This section looks for a crystal among 10 crystals that contain tantalum whose minimum direct gap is 1.6 eV, within 0.1 eV. Candidates are calculated one after another with BLYP in SIESTA. Listed below is the volume per atom of the candidates, as found in earlier calculations.

| candidate | volume per atom (Å³) |
|---|---|
| KTaO3 (cubic perovskite) | 13.35 |
| Ta2O5 (C2/c) | 12.68 |
| ScTaO4 (P2/c) | 12.25 |
| ScTaPd2Ge2 (R3m) | 19.59 |
| Li3TaO4 (Pmn2_1) | 12.17 |
| ScTaPd2Sn2 (R3m) | 21.97 |
| TaAgO3 (cubic perovskite) | 13.07 |
| NaLiTa2O6 (R32) | 11.88 |
| NaTaO3 (cubic perovskite) | 12.85 |
| Ta2O5 (I4/mmm) | 19.55 |

Within crystals that contain tantalum, earlier results point to a smaller minimum direct gap for those with a larger volume per atom, in most cases. This serves as a guide in the search.

1. The search begins with Ta2O5 (C2/c), which gives 3.1 eV.
2. That is too high, so a crystal with a larger volume per atom comes next: ScTaPd2Ge2, with 19.59 Å³. It gives 1.2 eV.
3. Since the value is below the target, a candidate with a smaller volume per atom is chosen: Ta2O5 (I4/mmm), at 19.55 Å³. Its result is 1.6 eV.

That makes it the crystal sought, and the search stops after three runs.